The goal is a change in volume per atom of -4.335 % for BaZnSe2 (P3m1), within 0.200 %, by adjusting the pressure. The runs below were done with PET-MAD-S 1.6 in UPET 0.3.1. Of all the settings one might want, only 0.5, 1, 1.5 and 2 GPa can actually be computed.

The first calculation is at 2 GPa and yields -6.872 %. The first run used a setting at one end of the range, and its value came out too low. That leaves only the settings on one side, so the next run uses 1 GPa. It gives -4.201 %. This result is close enough to -4.335 %, and the search ends after two runs.